## Screening crystals of space group R32 that contain oxygen for a specified minimum direct gap

Target: a minimum direct gap of 4.43 eV ± 0.20 eV. Candidates: 10 crystals of space group R32 that contain oxygen. Method: HSE06@PBE, GPAW 26.7.0, one candidate per run. The structures used here come from an earlier relaxation carried out with PBE.

Below is the known mean atomic mass of every candidate.

| candidate | mean atomic mass (u) |
|---|---|
| NaBe2BO3F2 | 15.3 |
| CsBe2BO3F2 | 27.5 |
| KBe2BO3F2 | 17.1 |
| RbHg2BO3F2 | 64.8 |
| LaAl2BiO6 | 49.8 |
| BaAl2SnO6 | 40.6 |
| MgGeO3 | 29.0 |
| SrY2SnO6 | 48.0 |
| RbBe2BO3F2 | 22.3 |
| KLiNb2O6 | 32.8 |

Among crystals of space group R32 that contain oxygen, earlier calculations indicate that a higher mean atomic mass usually goes with a smaller minimum direct gap, and the search is guided accordingly.

CsBe2BO3F2 is calculated first, giving a minimum direct gap of 7.66 eV.

Since the value lies above the target, LaAl2BiO6 is chosen for its higher mean atomic mass of 49.8 u. Its result is 3.92 eV.

Joining the two latest results by a straight line places the target near a mean atomic mass of 46.8 u. SrY2SnO6, with 48.0 u, is the nearest remaining candidate and yields 2.95 eV.

For SrY2SnO6 the value moved in the wrong direction. The mean atomic mass is thus not the only factor, and further candidates are calculated. Since the value lies below the target, BaAl2SnO6 is chosen for its lower mean atomic mass of 40.6 u. Its result is 1.69 eV.

BaAl2SnO6 does not follow the working rule: its result lies further from the target. The mean atomic mass cannot be the whole story, so the search proceeds. Since the value lies below the target, MgGeO3 is chosen for its lower mean atomic mass of 29.0 u. Its result is 4.48 eV.

That identifies the crystal in question, and the search stops here.